### Li2PdH4 (I4/mmm): the band gap as a function of the thickness of a film with (101) faces

At which thickness of a film with (101) faces does the band gap of Li2PdH4 (I4/mmm) reach 2.34 eV, within 0.05 eV? Calculations with SCAN in VASP are used to find out. Prior to the calculations, each structure was relaxed using PBE. Results can be obtained at 3.7, 7.4, 11 and 14.7 Å, but not at intermediate settings.

The search begins at 11 Å, which gives 2.08 eV. A second point is needed, as the first is too low and says nothing about the trend. At 7.4 Å the value is 2.33 eV. The target was 2.34 eV. This result is within the tolerance, so no further run is needed.